## Setting the pressure to get the target Poisson's ratio for SiC (zinc blende)

To see where the Poisson's ratio of SiC (zinc blende) comes to 0.2119 within 0.0020, I varied the pressure and calculated each case with PBEsol in Quantum ESPRESSO. Of all the settings, only 0, 5, 10 and 15 GPa are open to me for runs.

Starting at 0 GPa, I got a value of 0.1688. The value from my first run was too low, and that run had used the last setting available in that direction. That left one side only, so I tried 5 GPa and got 0.1844. A linear estimate from the two latest runs gives about 13.8 GPa. The nearest available setting is 15 GPa, and there the result was 0.2107. Close enough to the target, so I stopped here.

I have put all of these runs in a table below, in the order they were done.

| pressure (GPa) | Poisson's ratio |
|---|---|
| 0 | 0.1688 |
| 5 | 0.1844 |
| 15 | 0.2107 |